**Search among crystals of two elements for a wanted effective electron mass**

Aim: among 8 crystals of two elements, find one with an effective electron mass of 0.25 mₑ, within 0.01 mₑ. Candidates are calculated one by one with PW91 in SIESTA.

Earlier calculations give the following band gap for the candidates.

```
candidate          band gap (eV)
NaBr (CsCl type)           3.007
MgO (wurtzite)             3.154
NaI (CsCl type)            2.348
NaCl (CsCl type)           4.085
MgO (rock salt)            4.282
AlP (zinc blende)          1.620
NaF (CsCl type)            5.793
Si9Ge (I-4m2)              0.567
```

Among crystals of two elements, those with a larger band gap have mostly had a larger effective electron mass in earlier results. The choice follows this trend.

The first candidate, NaCl, gives 0.36 mₑ. The result is too high. The next candidate is NaI, with a smaller band gap of 2.348 eV. It gives 0.25 mₑ. The target was 0.25 mₑ, and this crystal meets it. Search stopped after two runs.